We have 10 crystals of 5 elements. We want one whose band gap is 3.75 eV, give or take 0.10 eV. The band gap comes from GLLB-SC calculations in GPAW 26.7.0, one crystal after another. Before these calculations, the structures had been relaxed with PBE.

The table below gives the mean atomic mass of all candidates. These values are known beforehand.

```
candidate       structure  mean atomic mass (u)
TiSi2GeN4O2            P1                 26.47
Mg4SiGe2SnN8           P1                 31.33
ZrZn4Si2GeN8           P1                 37.10
Zn3Hg3TeSe3S2        P31m                102.21
Zn3Be2Te3SeS           Pm                 70.80
Ge6Sn3Te3Se4S2         Cm                 86.37
Mg4Si2GeSnN8           P1                 28.55
Mg3Si2Ge2SnN8          P1                 31.57
Al2GaInAsP3          Pmm2                 50.79
NaLiNbSbS6             R3                 43.70
```

Earlier results for crystals of 5 elements show that a higher mean atomic mass mostly goes with a smaller band gap. This guides the choice.

We calculate NaLiNbSbS6 first. It gives 1.36 eV. Below the target. Next candidate: TiSi2GeN4O2, with a lower mean atomic mass of 26.47 u. Result: 4.49 eV. A straight line through the last two results reaches the target at a mean atomic mass near 30.54 u. The closest candidate still left is Mg4SiGe2SnN8 (31.33 u), which gives 4.28 eV. From a straight line through the two most recent points, a mean atomic mass of about 43.60 u is expected to meet the target. Among those left, ZrZn4Si2GeN8 (37.10 u) is nearest, and its result is 3.82 eV. This is the crystal we wanted. It took four runs.